**Which of the crystals that contain scandium has the wanted Debye temperature**

The task is to find, among 8 crystals that contain scandium, a crystal with a Debye temperature of 500.5 K, give or take 8.0 K. We compute the candidates one by one with WC in GPAW 26.7.0. The table lists the known mean atomic mass of every candidate.

| candidate | mean atomic mass (u) |
|---|---|
| ScPdAs (half-Heusler) | 75.43 |
| ScNiBi (half-Heusler) | 104.21 |
| ScNiSb (half-Heusler) | 75.14 |
| ScPdP (half-Heusler) | 60.78 |
| ScN (zinc blende) | 29.48 |
| ScN (rock salt) | 29.48 |
| ScNiP (half-Heusler) | 44.87 |
| LiSc2Co (Heusler) | 38.95 |

In crystals that contain scandium, a lower Debye temperature mostly goes with a higher mean atomic mass, according to earlier results. This guides the search. The search begins with LiSc2Co. The result is 354.3 K. Too low. Next is ScN (zinc blende), whose mean atomic mass is lower, at 29.48 u. The result is 496.1 K. The result meets the target of 500.5 K, so this is our crystal.